## Screening crystals that contain zirconium for a target Debye temperature

r2SCAN calculations in the unnamed plane-wave code, done one candidate at a time, are used to find which of 14 crystals that contain zirconium has a Debye temperature within 20.0 K of 268.4 K. From earlier calculations we already know the mean nearest-neighbour distance of every candidate, as the following table shows.

\begin{tabular}{lr}
\hline
candidate & mean nearest-neighbour distance (Å) \\
\hline
Zr3MoN4 (P-6m2) & 2.23 \\
BaZrTe3 (Pnma) & 3.02 \\
ZrHfAsC (P4/mmm) & 2.55 \\
ZrNb3N4 (P-6m2) & 2.21 \\
Zr2HfCN2 (I4/mmm) & 2.29 \\
ZrTaC2 (R-3m) & 2.27 \\
Zr2MoC2N (P3m1) & 2.25 \\
ZrHf2C2N (P3m1) & 2.29 \\
Zr5Se4 (I4/m) & 2.77 \\
BaZrAg2Te4 (Cmm2) & 2.84 \\
ZrNbC2 (P-3m1) & 2.32 \\
ZrNb (Cmmm) & 2.96 \\
ZrHf3O8 (P2/m) & 2.09 \\
Zr2N2O (I4/mmm) & 2.04 \\
\hline
\end{tabular}

We can use a trend from earlier results for crystals that contain zirconium: those with a larger mean nearest-neighbour distance mostly show a lower Debye temperature.

1. Starting with ZrHf2C2N, we obtain 600.9 K.
2. The value is too high. Zr5Se4, whose mean nearest-neighbour distance is larger at 2.77 Å, comes next and gives 275.1 K.

This crystal therefore meets the target of 268.4 K, and the search is complete.